Volume per atom of RuO2 (rutile) as a function of biaxial strain in the (110) plane

This section describes a search for the biaxial strain in the (110) plane that brings the volume per atom of RuO2 (rutile) to 10.246 Å³, within a tolerance of 0.020 Å³. All runs used PET-OMAD-S in UPET. Runs could be performed only at -0.5, 0, +0.5 and +1 %.

Starting at -0.5 %, we obtain 10.212 Å³. Our value is too low. We know that stretching a crystal usually gives it more volume, so the next setting to try is +0.5 %, and it yields 10.369 Å³. Now the target is enclosed by the runs at -0.5 % and +0.5 %, and the next run is placed between them, at 0 %. It gives 10.293 Å³. The target of 10.246 Å³ lies between the results for the neighbouring settings -0.5 % and 0 %, but neither result is within the tolerance. The closest is -0.5 %, with 10.212 Å³. A straight line between the two results reaches the target at about -0.29 %.